Candidates: 14 crystals that contain scandium. Target volume per atom 30.078 Å³ ± 0.500 Å³. One calculation per candidate, r2SCAN, the unnamed code.

Listed below: candidates and mean atomic mass (known beforehand).

```
candidate     structure  mean atomic mass (u)
ScAl2GaSb4       P4/mmm                  82.0
ScPd3        Cu3Au type                  91.1
ScTaPb2O6          I4/m                  73.6
YScSi2O7           C2/c                  27.5
LuSc2AlO6            R3                  38.8
ScGa3O6              R3                  35.0
Sc3AlN4            Cmmm                  27.2
Sc2In          P6_3/mmc                  68.2
Sc2GaCo          P4/mmm                  54.6
Sc4SeS2O3            C2                  37.1
ScAl2Ga3As6        P31m                  63.1
YScCO            P6_3mc                  40.5
LaScPb           I4/mmm                 130.4
LuScAlBiO6           R3                  55.2
```

The choice of candidates relies on earlier results for crystals that contain scandium, in which a higher mean atomic mass has mostly come with a larger volume per atom.

Start with LuScAlBiO6: 12.143 Å³. This is too low, so the next candidate has a higher mean atomic mass: ScPd3, with 91.1 u. It gives 15.688 Å³. To bring the result up, LaScPb is calculated next, with a higher mean atomic mass of 130.4 u. It gives 30.362 Å³. That meets the target of 30.078 Å³, so this crystal is the one looked for. Stopped after three runs.